This section records a search among 8 films that contain gallium for one with a surface energy of 0.653 J/m², with a tolerance of 0.030 J/m². Candidates are calculated one after another with PBEsol using VASP 6.6.1. The following table lists the mean nearest-neighbour distance of the candidates, drawn from calculations carried out earlier.

| candidate | crystal structure | film | mean nearest-neighbour distance (Å) |
|---|---|---|---|
| AlGa2N3(010) | Imm2 | 14.2 Å | 1.891 |
| GaInBi2(001) | P-4m2 | 19.2 Å | 3.004 |
| GaIn2As2N(100) | Imm2 | 3.8 Å | 2.129 |
| GaIn3Te4(100) | I-42m | 8.3 Å | 2.841 |
| Ga3SbP2(11-20) | P3m1 | 6.0 Å | 2.393 |
| LaGaO3(11-20) | R-3c | 11.1 Å | 2.025 |
| Ga2PN(100) | Pmn2_1 | 7.0 Å | 1.993 |
| AlGa4As4P(100) | Imm2 | 4.0 Å | 2.361 |

Among films that contain gallium, a larger mean nearest-neighbour distance has mostly gone with a lower surface energy in earlier results, and the choice of candidates is guided by this.

The first candidate is GaIn3Te4(100), with a surface energy of 0.203 J/m². That falls short, so the next candidate is Ga3SbP2(11-20), with a smaller mean nearest-neighbour distance of 2.393 Å. The calculation gives 0.674 J/m². Being within the tolerance, this crystal satisfies the search, and no further candidates are examined.